# InI (Cmcm): the pressure that gives a chosen mean nearest-neighbour distance

The mean nearest-neighbour distance of InI (Cmcm) should reach 3.19 Å within 0.01 Å. The pressure is varied to find the point. Method: r2SCAN, program: GPAW. Calculations can be done for 0, 1.5, 3 and 6 GPa and for no other settings.

The first run is at 0 GPa. It gives 3.22 Å. The value so far is too high. It is known that pressure usually brings the atoms closer together. So the next setting is 3 GPa. It gives 3.16 Å.

By a straight line through the last two results, the target lies near 1.5 GPa. 1.5 GPa is the closest setting available. It yields 3.19 Å. This is close enough. The search is complete after three runs.